### Search over biaxial strain in the (0001) plane for a given strain normal to the plane of Zr3Si3N8 (R3)

Which biaxial strain in the (0001) plane brings the strain normal to the plane of Zr3Si3N8 (R3) to −1.32 %, within 0.10 %? Calculations with PET-OMat-S, done in UPET, settle this. The available settings are -2.4, -1.2, +1.2 and +2.4 %. No other setting can be run.

The search starts at −1.2 %. The result is 0.63 %. The value so far is too high. Since a crystal that is stretched in a plane usually gets thinner across it, the next setting is +2.4 %. It gives −1.34 %. This matches −1.32 % within the tolerance. The search stops after two runs. Interpolation between the runs puts exactly −1.32 % at about +2.36 %.